To identify which of 12 crystals that contain strontium has a volume per atom of 23.9 Å³ within 0.5 Å³, we calculate the candidates one at a time with PBEsol in VASP. The table collects the mean atomic mass of the candidates, which we know before starting.

\begin{tabular}{lrr}
\hline
candidate & structure & mean atomic mass (u) \\
\hline
Sr2ZnTeO6 & Fm-3m & 46.4 \\
Sr2NbWO6 & P4/m & 54.8 \\
Sr4MgZnN4 & Cmmm & 49.6 \\
Sr2TaBiO6 & R-3 & 66.1 \\
SrHg & CsCl type & 144.1 \\
BaSrHf2O6 & P4/mmm & 67.8 \\
Sr2VAsO6 & P4/mmm & 39.7 \\
SrMg3Se4 & Pm-3m & 59.6 \\
Sr2TaBiO6 & P2\_1/c & 66.1 \\
SrSiAs2 & I-42d & 66.4 \\
BaSr2Sn4PbO12 & P4/mmm & 59.3 \\
Sr4InAuN2 & Amm2 & 86.3 \\
\hline
\end{tabular}

The choice follows a trend from earlier results for crystals that contain strontium: those with a higher mean atomic mass mostly show a larger volume per atom.

The search begins with SrMg3Se4, which yields 23.2 Å³.

The value falls short of the target, and we choose Sr2TaBiO6 (R-3), whose mean atomic mass is higher at 66.1 u. It gives 14.7 Å³.

Contrary to the rule of thumb, Sr2TaBiO6 (R-3) lands further from the target, which shows that mean atomic mass is not all that counts. The search goes on. Since the result is too low, the next candidate has a higher mean atomic mass. For Sr4InAuN2 (86.3 u), we obtain 24.1 Å³.

Sr4InAuN2 meets the target with 24.1 Å³, after three runs.